**Determination of the biaxial strain in the (0001) plane at which MoP (WC type) attains a target Fermi velocity**

For MoP (WC type), the biaxial strain in the (0001) plane giving a Fermi velocity of 6.5 ×10⁵ m/s, with a tolerance of 0.1 ×10⁵ m/s, was searched for. The calculations were carried out at the PBEsol level using GPAW 26.7.0. No runs can be carried out except at -2.4, -1.2, 0, +1.2 and +2.4 %.

Initially, 0 % was used, and 6.2 ×10⁵ m/s was obtained.

With the value below the target and only one run available, a second point was required. At +2.4 %, 5.5 ×10⁵ m/s was obtained.

A straight line through the last two runs reaches the target at about -1.0 %. The nearest available setting, -1.2 %, was used next and gave 6.5 ×10⁵ m/s.

The target of 6.5 ×10⁵ m/s is thus met within the tolerance, and the search is ended after three runs.